Which of the crystals of space group R3m reaches the wanted elastic constant C11

Among 14 crystals of space group R3m, one with an elastic constant C11 of 60 GPa (tolerance 6 GPa) is wanted. Candidates are calculated singly with r2SCAN in VASP 6.6.1. Previous calculations provide the volume per atom of every candidate, as listed below.

| candidate | volume per atom (Å³) |
|---|---|
| MgGeN2 | 11.937 |
| InBP2 | 18.263 |
| GaHgSbSe | 29.174 |
| Al3GaAs3P | 22.216 |
| RbBrO3 | 17.886 |
| GaBP2 | 15.816 |
| GaInAs2 | 25.630 |
| AlBP2 | 15.996 |
| GaInP2 | 22.957 |
| Mg2TeSe | 29.787 |
| GaCdAsSe | 25.522 |
| MgTe | 33.732 |
| Si6SnPb | 23.759 |
| AlCdAsSe | 25.405 |

In earlier results for crystals of space group R3m, the elastic constant C11 is mostly lower where the volume per atom is larger. The search relies on this within these crystals.

For GaCdAsSe, the first candidate, the calculated elastic constant C11 is 100 GPa.

Since the value is too high, we choose GaHgSbSe, whose volume per atom is larger at 29.174 Å³. The result is 84 GPa.

That is too high, so a crystal with a larger volume per atom comes next: Mg2TeSe, with a volume per atom of 29.787 Å³. It gives 68 GPa.

Above the target, so the search turns to a larger volume per atom. MgTe, at 33.732 Å³, yields 58 GPa.

With this result, the sought crystal is found and the search is complete.